I looked for the pressure that brings the change in volume per atom of TaNbAsP (Imm2) to -4.91 %, within 0.20 %, using PBE in VASP and trying one setting after another. Bear in mind that the calculations can be set up at 2.5, 5, 7.5 and 10 GPa and at no other settings.

The first setting was 7.5 GPa, with a result of -3.78 %. This was above the target, but with only one run I could not tell which direction to take, so I tried 10 GPa next and got -4.89 %. Since this lies within the tolerance, the search was complete after two runs.